**Finding the biaxial strain in the (001) plane at which Cd3TeO6 (P2_1/c) reaches a target minimum direct gap**

Question: at which biaxial strain in the (001) plane does the minimum direct gap of Cd3TeO6 (P2_1/c) reach 1.30 eV, within 0.01 eV? Calculations with r2SCAN in VASP answer it. Structure relaxation precedes these calculations and uses PBEsol. Runs are possible only at -1, 0, +1 and +2 %.

A run at 0 % opens the search with 1.26 eV.

The result falls short of the target. With one run the direction is unknown, so the next run uses +1 %, which gives 1.15 eV.

The last step went the wrong way, so the next run lies on the other side, at -1 %. It gives 1.30 eV.

The result is close enough to the target of 1.30 eV. The search stops here.